### Locating a crystal with a chosen minimum direct gap among crystals with the cubic perovskite structure

This protocol describes a search through 11 crystals with the cubic perovskite structure for a minimum direct gap of 2.0 eV, within 0.2 eV. The candidates are calculated one by one with GPAW 26.7.0 at the HSE06@PBE level. All structures come from a preceding relaxation carried out with PBEsol.

Before the search, the mean atomic mass of each candidate is available. The values are these:

```
candidate  mean atomic mass (u)
NaTaO3                    50.39
CsMgF3                    42.84
CsCdF3                    60.46
LiZnF3                    25.86
KTaO3                     53.61
LiNbO3                    29.57
LiMgF3                    17.65
TlPbBr3                  130.26
CaZrO3                    35.86
CsCdCl3                   70.33
LiTaO3                    47.18
```

The choice is guided by earlier results for crystals with the cubic perovskite structure. In those, crystals with a higher mean atomic mass mostly show a smaller minimum direct gap.

For CaZrO3, the first candidate, the minimum direct gap is 5.7 eV. We are above the target and go to a higher mean atomic mass: the calculation for CsCdCl3, with a mean atomic mass of 70.33 u, yields 3.7 eV. Since we are above the target, we move to a higher mean atomic mass. TlPbBr3, at 130.26 u, gives 1.9 eV. This crystal is therefore the one we were looking for, and the search ends after three runs.